The task is to bring the mean nearest-neighbour distance of LiBO2 (I-42d) to 1.535 Å, within 0.002 Å, by changing the thickness of a film with (110) faces. Each run is a PBE calculation in VASP. Only a fixed set of settings can be used. These are 4.5, 6, 7.4 and 8.9 Å.

At 8.9 Å, the first run gives 1.562 Å.

The first run already sat at an end of the range and came out too high. So the search can only move in one direction. We try 7.4 Å next. It gives 1.554 Å.

We moved the right way but not far enough. At 6 Å we get 1.536 Å.

This is close enough to 1.535 Å. The search ends after three runs.

The following table collects the runs described above. The first run made is at the top.

| thickness (Å) | mean nearest-neighbour distance (Å) |
|---|---|
| 8.9 | 1.562 |
| 7.4 | 1.554 |
| 6 | 1.536 |